Determination of the pressure that sets the volume per atom of CsI (CsCl type)

This section determines the pressure for which CsI (CsCl type) has a volume per atom of 35.63 Å³, with a tolerance of 2.00 Å³. The calculations were done with the unnamed code at the PBE level. Runs are limited to 0, 3, 7, 15, 30, 50, 75 and 100 GPa.

A first calculation at 100 GPa yields 19.32 Å³.

So far the value is too low. It is known that pressure lowers the volume per atom. The next setting is therefore 15 GPa, which gives 31.84 Å³.

A linear estimate from the last two points puts the target near -10.7 GPa. The run at 0 GPa, the closest available setting, gives 50.82 Å³.

Between 0 GPa and 15 GPa the result crosses the target, so 7 GPa is chosen next, giving 36.99 Å³.

This is within the tolerance, and the search ends.